For In2Ni3Cu (P-6m2), the pressure required for a lattice parameter a of 4.3061 Å within 0.0050 Å is located by successive PET-OMat-S runs in UPET. Calculations are available only at the following settings: 0, 3, 6 and 12 GPa.

The search starts at 0 GPa, giving 4.3332 Å. The result so far is too high. Given that pressure usually shortens the lattice parameters, 6 GPa is chosen next and yields 4.2758 Å. Taking the last two results as linear gives about 2.8 GPa for the target. The nearest available setting is 3 GPa, with 4.3030 Å. As this is within tolerance of the target value, no further runs are needed.

The complete run sequence, in order of execution, is given below.

```
pressure (GPa)   a (Å)
0               4.3332
6               4.2758
3               4.3030
```